# Finding the share of N replaced by C that gives Hf2Ti2NbN5 (Imm2) the wanted lattice parameter a

For Hf2Ti2NbN5 (Imm2) I looked for the share of N replaced by C that gives a lattice parameter a of 3.104 Å, accepting a deviation of up to 0.004 Å. The calculations were done with r2SCAN in VASP. For this check, calculations are possible at 0, 40, 60, 80 and 100 % only, and I cannot add intermediate settings.

A first calculation at 40 % yields 3.139 Å. The result lies above the target. To see which way the value moves, I made a second run at 0 %. It comes out at 3.104 Å. This value is acceptable, and I stopped the search.